The aim of this part was to find the share of As replaced by P at which the maximum zone-centre vibration frequency of CaAs3 (C2/m) reached 431.4 cm⁻¹, within 1.0 cm⁻¹. To answer this, calculations were run with PET-OMAD-S in UPET. We were able to run the calculations at 0, 16.7, 66.7 and 83.3 % and at no other settings.

The first setting tried was 0 %, and the result was 238.5 cm⁻¹. Since the first run had been at the end of the available settings and its value was too low, the remaining candidates all lay on one side. Running 16.7 % next gave 331.4 cm⁻¹. Moving in the same direction, the next run was made at 66.7 %, further on than before. It gave 428.8 cm⁻¹. The direction was right but the step was too small. A run further on, at 83.3 %, gave 431.7 cm⁻¹. The result was within the tolerance, and the search ended here after four runs.